Which share of Se replaced by Te brings the mean nearest-neighbour distance of Zn5Se2S3 (C2) to 2.375 Å? We accept results within 0.002 Å. Each run is done with UPET at the PET-OMat-S+D3(BJ) level. Runs can be done at 0, 25, 50, 75 and 100 % and nowhere else. Any answer has to come from one of these settings.

Starting point: 0 %. This gives 2.354 Å.

Run one sat at the edge of the available settings. The value it gave was too low. So the search can only move one way from here. Next up is 25 %, which gives 2.364 Å.

A linear estimate from the last two points puts the target near 53 %. We run 50 %, the closest setting. It gives 2.374 Å.

That is within the tolerance of the target. The search ends here.